### The surface energy of films with (11-20) faces and the search for a set value

The task: find, among 8 films with (11-20) faces, one with a surface energy of 1.775 J/m², to within 0.100 J/m². Each candidate is calculated separately with PET-MAD-S 1.6 in UPET 0.3.1.

Here is the mean nearest-neighbour distance for each candidate, taken from earlier calculations.

| candidate | crystal structure | film | mean nearest-neighbour distance (Å) |
|---|---|---|---|
| Cd2NF(11-20) | R-3m | 6.9 Å | 2.2474 |
| CaZnCdSb2(11-20) | P3m1 | 4.5 Å | 2.7936 |
| Zr2S(11-20) | CdI2 type | 14.1 Å | 2.5597 |
| GaSe(11-20) | NiAs type | 7.7 Å | 2.5518 |
| W2SiC(11-20) | P-6m2 | 8.9 Å | 2.2270 |
| TaN(11-20) | WC type | 7.4 Å | 2.1378 |
| Pb4SeS3(11-20) | R-3m | 10.5 Å | 2.8264 |
| ZnCdTe2(11-20) | R3m | 8.8 Å | 2.6573 |

In films with (11-20) faces, mean nearest-neighbour distance and surface energy mostly move in opposite directions: a larger mean nearest-neighbour distance goes with a lower surface energy. Earlier results show this, and we use it here.

First candidate: Pb4SeS3(11-20). Result: 0.512 J/m². This is too low. So the next crystal should have a smaller mean nearest-neighbour distance. We take Zr2S(11-20), with mean nearest-neighbour distance 2.5597 Å. It gives 1.800 J/m². This crystal meets the target of 1.775 J/m². The search ends after two runs.